Goal: a mean nearest-neighbour distance of 2.548 Å (tolerance 0.001 Å) for Li2VSe2 (P-4m2), by adjusting the shear strain between [001] and [100]. Method: SevenNet-l3i5 in SevenNet. My runs are restricted to a fixed set of settings, namely 0, +2.25, +4.5 and +6.75 %.

The first run, at +6.75 %, gave 2.532 Å. I started at the end of the available range and got a value that was too low. That leaves only the settings on one side, and I continued with +2.25 %, which gave 2.544 Å. The linear estimate from the two latest runs is +0.8 %. Taking the nearest setting, 0 %, I obtained 2.550 Å. This search stops without a setting that meets the tolerance. The target of 2.548 Å falls between the results of the adjacent settings 0 % and +2.25 %, and neither is close enough. The best available is 0 %, which gave 2.550 Å. A linear estimate between them places the target at about +0.7 %.